We want the biaxial strain in the (001) plane at which GeS2 (P4_2/nmc) has a minimum direct gap of 1.13 eV, give or take 0.03 eV. The runs below use LDA in ABINIT. Before these calculations, the structures had been relaxed with a different method, PBE+D3(BJ). The settings available are -4.5, -3, -1.5 and 0 %. No other values can be run.

I started at -4.5 %, which gives 1.39 eV. Too high on the first try, and that try was already at one end of the range. So the remaining candidates all lie on one side, and the next run uses -3 %, giving 1.33 eV. The last step helped but fell short, so the next run goes further, to 0 %. The result is 1.03 eV. The linear estimate through the last two runs is about -1.0 %. Running the nearest setting, -1.5 %, gives 1.19 eV. No setting hits the target. The neighbouring settings -1.5 % and 0 % give results on either side of 1.13 eV, but neither is within the tolerance. The closer one is -1.5 %, with 1.19 eV. A straight line between the two results reaches 1.13 eV at about -0.9 %.